## Search for a target density among crystals of space group Pmm2

Among 11 crystals of space group Pmm2, we seek one with a density of 7.33 g/cm³ within 0.20 g/cm³. The density is calculated for one candidate at a time with SevenNet-0 in SevenNet 0.13.0.

The table below lists the previously known mean atomic mass of each candidate.

```
candidate  mean atomic mass (u)
NiCu5AgPt                 84.92
ScTaGe2O6                 46.72
Ca2TiNbO6                 31.69
In4SbN3                   77.88
TaNbCN                    74.97
Li3Ag3Sn2                 72.73
WMoN2                     76.95
Ba2NbBiO6                 67.25
GaB3As4                   50.23
BaCaHf2O6                 63.04
BaZr2PbO6                 62.30
```

The choice of the next candidate is informed by earlier results for crystals of space group Pmm2, in which the density tends to be higher where the mean atomic mass is higher.

The search starts with Ca2TiNbO6, which gives 4.12 g/cm³. The result being too low, the search proceeds to GaB3As4, whose mean atomic mass of 50.23 u is higher. It returns 5.26 g/cm³. A straight line through the last two results places the target at a mean atomic mass of about 83.89 u. Among the remaining candidates, NiCu5AgPt (84.92 u) comes closest and gives 10.91 g/cm³. From a straight line through the last two results, a mean atomic mass of about 62.94 u is expected to meet the target. The remaining candidate nearest to this is BaCaHf2O6, at 63.04 u, giving 7.26 g/cm³. Accordingly, this is the crystal in question, and the search ends here.